This record covers a search among 14 crystals that contain germanium for a Debye temperature of 135.3 K within 10.0 K. The Debye temperature of each candidate was calculated individually, using PET-MAD-S 1.6 in UPET 0.3.1. Known values of the mean atomic mass for the candidates are tabulated below.

```
candidate     structure  mean atomic mass (u)
Hf3TaSiGe          Aem2                 136.2
Si3Ge2PbC2         Cmm2                  57.6
CsRbGe2Cl6           Pm                  57.6
LuIn2Ge          P4/mmm                 119.3
Ga5GePb2           P3m1                 104.5
Si6Ge2Sn3C           P3                  56.8
Ge2Se3S              C2                  69.0
TiVGe2             R-3m                  61.0
Cs2GeSnI6        P4/mmm                 121.9
TiTaGe2            P4mm                  93.5
Ti2WMoSi4Ge4         C2                  64.9
Si7GeSn3C3           Cm                  47.2
Zr4Si3Ge           P2/m                  65.2
Pd2SiGe          Pmc2_1                  78.4
```

Among crystals that contain germanium, earlier data showed mean atomic mass and Debye temperature mostly moving in opposite directions: a higher mean atomic mass usually meant a lower Debye temperature. Candidates were picked accordingly.

The initial candidate, Si3Ge2PbC2, yielded a Debye temperature of 379.9 K. Too high. The next candidate, Cs2GeSnI6, had a higher mean atomic mass (121.9 u) and gave 134.6 K. This crystal matched the requirement, and the search ended after two runs.